# Dependence of the volume per atom of NiCu4 (R-3m) on strain along [0001] under uniaxial stress

Problem: find the strain along [0001] under uniaxial stress at which the volume per atom of NiCu4 (R-3m) reaches 10.97 Å³ within 0.01 Å³. The volume per atom is calculated with PBEsol in VASP. Runs can be performed at -2.4, -1.2, 0, +1.2 and +2.4 %, and at no other setting.

A first calculation at 0 % returns 11.10 Å³. It is known that stretching a crystal usually gives it more volume. With the present value too high, the next run uses -1.2 % and gives 11.04 Å³.

A straight line through the last two runs reaches the target at about -2.6 %. The nearest available setting is -2.4 %, which gives 10.98 Å³. With this result the target of 10.97 Å³ is reached within the tolerance, and the search stops.